The biaxial strain in the (001) plane required for the volume per atom of Cu2GeSe3 (Imm2) to reach 21.684 Å³, within a tolerance of 0.020 Å³, is located by a series of PET-MAD-S 1.6 runs in UPET. The accessible settings were limited to -1, -0.5, 0, +0.5 and +1 %, and no intermediate values were considered.

The search is started at 0 %, where 21.614 Å³ is obtained.

The current value was too low. Given that stretching a crystal usually gives it more volume, a run at +1 % was carried out, and 21.767 Å³ was found.

Linear estimation based on the last two runs gives a setting of about +0.46 %. The run at +0.5 %, the closest available, results in 21.692 Å³.

The result falls within the tolerance, and the search was terminated at this point.